We search 10 crystals that contain tungsten for one with a volume per atom of 22.489 Å³, within 0.200 Å³, and calculate each candidate in turn with PBE+D3(BJ) in VASP 6.6.1.

The known mean atomic mass of every candidate appears in the following table.

| candidate | mean atomic mass (u) |
|---|---|
| WSnS4 (Cm) | 71.80 |
| TaWTe2Se2 (P-6m2) | 129.66 |
| W3SnTe3Se5 (Pm) | 120.66 |
| NbW3Se4S4 (Pm) | 90.71 |
| WSeS (P3m1) | 98.29 |
| TaWSe4 (C2/m) | 113.45 |
| WMoSe2S2 (Cm) | 83.64 |
| VW2MoSe8 (P3m1) | 95.53 |
| WMoTe2S2 (P-6m2) | 99.85 |
| WSeS (P6_3mc) | 98.29 |

The choice of candidates follows earlier results for crystals that contain tungsten, in which those with a higher mean atomic mass mostly show a larger volume per atom.

For WSeS (P6_3mc), the first candidate, we get 18.560 Å³. Too low, so we pick TaWTe2Se2, with a higher mean atomic mass of 129.66 u, and get 22.466 Å³. This crystal matches the target of 22.489 Å³, and the search ends.